The question here is at which pressure the volume per atom of AuSn (NiAs type) reaches 21.599 Å³, within 0.040 Å³. We answer it with revTPSS calculations in VASP. The available settings are limited to 0, 1, 2 and 4 GPa.

Starting at 0 GPa, the result is 22.452 Å³. Our current value is too high, and pressure lowers the volume per atom. The search therefore moves to 1 GPa, which gives 22.216 Å³. A linear estimate from the last two runs points to about 3.6 GPa. The nearest setting we can use is 4 GPa, and it gives 21.589 Å³. This lies within the tolerance around the target of 21.599 Å³, and the search stops after three runs.

All the runs from this section are collected in the following table, in the order in which they were done.

| pressure (GPa) | volume per atom (Å³) |
|---|---|
| 0 | 22.452 |
| 1 | 22.216 |
| 4 | 21.589 |